# Locating the strain along the line at right angles to a shortest lattice vector under uniaxial stress that sets the minimum direct gap of MoTe2 (single layer)

We sought the strain along the line at right angles to a shortest lattice vector under uniaxial stress at which the minimum direct gap of MoTe2 (single layer) reaches 1.05 eV, within 0.01 eV, using PBEsol calculations in Quantum ESPRESSO 7.5. The calculations used structures that had previously been relaxed with LDA. Runs can be performed at 0, +1.5, +3 and +4.5 %, and at no other setting.

The initial run at 0 % resulted in 1.24 eV. The search began at an extreme setting. That run gave a value above the target. All remaining candidates therefore lie on one side. The next run, at +1.5 %, gives 1.19 eV.

Drawing a straight line through the last two results gives about +5.7 % for the target. The closest setting available, +4.5 %, gave 1.05 eV. This lies within the tolerance of the target value. No further runs are needed.